The task: find the biaxial strain in the (0001) plane at which MgZnSn2O6 (R3) has an in-plane stress of 3.8 GPa, to within 0.7 GPa. We compute with rigid-ion Morse in LAMMPS. Runs are possible at -2, -1, +1 and +2 %, and at no other setting.

The search begins at -2 %, which gives -7.3 GPa.

The current result is too low. We use the fact that more stretching needs more tensile stress and choose +1 % as the next setting. This run gives 3.4 GPa. We accept this result, since it falls within the tolerance around the target 3.8 GPa. The search ends after two runs.